## The share of Br replaced by Cl at which CaBr2 (Pnnm) reaches a target mean nearest-neighbour distance

Which share of Br replaced by Cl yields a mean nearest-neighbour distance of 2.770 Å (within 0.008 Å) for CaBr2 (Pnnm)? We answer with PBEsol calculations in VASP 6.6.1. Only 0, 25, 50, 75 and 100 % are available as settings for the runs.

The search begins at 0 %, which gives 2.870 Å. The run at the extreme setting returns a value above the target. This leaves settings on one side only, and the next candidate there is 25 %. It yields 2.800 Å. We continue in the same direction to 50 % and get 2.768 Å. We accept this result, since it falls within the tolerance around the target 2.770 Å. The search ends after three runs.